### Target lattice parameter a of GaCuO2 (R3m) and the corresponding pressure

For GaCuO2 (R3m), the pressure that brings the lattice parameter a to 3.238 Å within 0.001 Å was sought through calculations with WC in SIESTA 5.4.2. Only the values 0, 1.5, 3 and 6 GPa can be sampled in the calculations.

Initially, a value of 3.251 Å was obtained at 3 GPa. Because pressure usually shortens the lattice parameters, a value that is too high indicates on which side the next setting should lie. Accordingly, 6 GPa was tried, with a result of 3.238 Å. With this, the target was reached to within the tolerance after two runs in total.